We ask at which biaxial strain in its plane the minimum optical phonon frequency of ZrS2 (single layer) reaches 170.82 cm⁻¹, within 1.00 cm⁻¹, and answer with GFN1-xTB calculations in tblite. Runs are available at -1.5, -0.75, 0, +0.75 and +1.5 % and at no other setting.

The search begins at +1.5 %, which gives 151.16 cm⁻¹. With the first run at an end setting already too low, the search continues in the one direction left open. It tries 0 % and obtains 164.07 cm⁻¹. The linear estimate from the last two runs points to about -0.78 %, so we run at -0.75 %, the closest available setting. It yields 170.17 cm⁻¹. This is within the tolerance, so the search ends.

The following table records all runs of this study in the sequence in which we perform them.

\begin{tabular}{lr}
\hline
strain (\%) & min. optical phonon at Γ (cm⁻¹) \\
\hline
1.5 & 151.16 \\
0 & 164.07 \\
-0.75 & 170.17 \\
\hline
\end{tabular}